Target formation energy among crystals that contain rubidium

The question here is which of 13 crystals that contain rubidium has a formation energy of −0.91 eV/atom, to within 0.09 eV/atom. We calculate the formation energy for one candidate at a time with MACE-MPA-0 in MACE 0.3.16. From previous calculations, the volume per atom of each candidate is as follows.

\begin{tabular}{lr}
\hline
candidate & volume per atom (Å³) \\
\hline
Rb6IClO2 (P4/mmm) & 34.389 \\
RbLaHf2O6 (P4/mmm) & 14.168 \\
RbCaInP2 (P-4m2) & 34.339 \\
RbInS2 (I4/mcm) & 28.912 \\
RbKTa2O6 (Amm2) & 13.396 \\
RbScFeN2 (P-4m2) & 19.694 \\
Cs5RbBr2O2 (I4/mmm) & 39.041 \\
Rb2ScTa2O8 (P4/mmm) & 16.524 \\
CsRbCl2O6 (R3m) & 21.034 \\
Rb2Na (P-3m1) & 70.906 \\
RbPH2O4 (P2\_1/c) & 14.199 \\
RbBr (zinc blende) & 58.486 \\
Rb3PtO2 (P4\_2/mnm) & 25.858 \\
\hline
\end{tabular}

For crystals that contain rubidium, previous results suggest that the formation energy is usually higher when the volume per atom is larger. This steers the search.

The search begins with Rb3PtO2, giving −1.04 eV/atom. The result is too low. Choosing a larger volume per atom, we take RbInS2, whose volume per atom is 28.912 Å³, and get −0.91 eV/atom. This crystal is the one sought, which ends the search after two runs.